Among 11 films that contain aluminium, I look for one with an ionisation energy of 5.54 eV, within 0.03 eV, calculating one candidate at a time with r2SCAN+D3(BJ) in VASP 6.6.1. These values use structures that I first relax with PBE. From earlier calculations, the candidates have the following values of band gap.

```
candidate,crystal structure,film,band gap (eV)
Al2Ga3P5(11-20),R3m,3.9 Å,2.34
AlCuS2(110),I-42d,9.4 Å,1.73
AlGaInAs3(11-20),P3m1,8.3 Å,1.48
AlIn2AsP2(11-20),P3m1,10.4 Å,1.39
Al2AsP(11-20),P3m1,7.9 Å,2.13
Al4SbAsP2(11-20),R3m,10.1 Å,0.68
AlBSbAs(11-20),R3m,3.9 Å,1.54
Al2GaAs2N(100),Imm2,7.6 Å,1.71
Al2O3(0001),R-3c,17.5 Å,5.58
AlAs(10-10),wurtzite,3.5 Å,2.82
AlGa4Sb5(11-20),R3m,4.4 Å,1.24
```

I let earlier results for films that contain aluminium guide the choice. In those, the ionisation energy is mostly higher where the band gap is larger. For AlGa4Sb5(11-20), the first candidate, the ionisation energy comes out at 5.11 eV. The value is too low. Next is Al2Ga3P5(11-20), with a larger band gap of 2.34 eV, and it gives 6.02 eV. From the last two results, a straight line gives about 1.76 eV for the band gap. I take AlCuS2(110) (1.73 eV), the nearest candidate left, and get 5.70 eV. The linear estimate from the last two results points to a band gap of about 1.42 eV. AlIn2AsP2(11-20) is nearest among those left, with 1.39 eV, and comes out at 5.52 eV. This lies within the tolerance, so the search ends with this crystal after four runs.